Identification of a crystal of prescribed ionisation energy among films that contain indium

To find which of 16 films that contain indium has an ionisation energy of 4.889 eV within 0.090 eV, calculations with AM05 in SIESTA 5.4.2 were carried out candidate by candidate. Prior to these calculations, the structures were relaxed with PBE. The following table gives the band gap of the candidates, taken from earlier calculations.

```
candidate          crystal structure                    film  band gap (eV)
In5AsP4(11-20)                   R3m                   6.4 Å          0.700
Al2GaInN4(11-20)                P3m1                   4.9 Å          1.042
Al2InSb3(11-20)                 P3m1                   6.7 Å          0.185
InCuSe2(110)                   I-42d                   4.2 Å          1.361
In5AsN4(100)                    Imm2                   5.5 Å          0.490
Sc2AlIn2N5(010)                 Imm2                   6.8 Å          1.214
GaInAsP(010)                  Pmc2_1                  21.5 Å          0.661
AlGaIn2N4(010)                    Cm                   8.4 Å          0.865
La2YSc2InN6(010)                   –  7 Å, La at the surface          0.321
In3As2P(11-20)                  P3m1                   4.3 Å          1.766
Ga2InSbAs2(11-20)               P3m1                  10.7 Å          0.755
AlGa2InAs4(11-20)                R3m                  10.3 Å          0.910
Y3Sc2InN6(010)                     –   7 Å, Y at the surface          0.673
Al2In3P5(11-20)                  R3m                   8.2 Å          1.468
GaInSb2(11-20)                   R3m                   9.1 Å          0.724
GaInP2(11-20)                   P3m1                   8.1 Å          1.720
```

Among films that contain indium, a larger band gap has been found in earlier results to go mostly with a higher ionisation energy, and the choice of candidates was guided accordingly.

First, Al2GaInN4(11-20) was calculated, yielding an ionisation energy of 5.155 eV. The target having been exceeded, AlGa2InAs4(11-20) was chosen for its smaller band gap of 0.910 eV. Its calculation gave 4.877 eV. This crystal was therefore identified as the one sought, after two runs.